The aim here is a lattice parameter c of 2.908 Å for TaN (P-62m), accurate to 0.001 Å, and the setting to vary is the pressure. All runs use r2SCAN in the unnamed plane-wave code. It is worth stating the constraint explicitly: the only settings available for runs are 0, 3, 6 and 9 GPa.

A first run at 3 GPa yields 2.900 Å.

The value so far is too low. Since pressure usually shortens the lattice parameters, the next setting should lie on the side this indicates, and so we take 0 GPa, which gives 2.908 Å.

This result is within the tolerance, so the search is finished.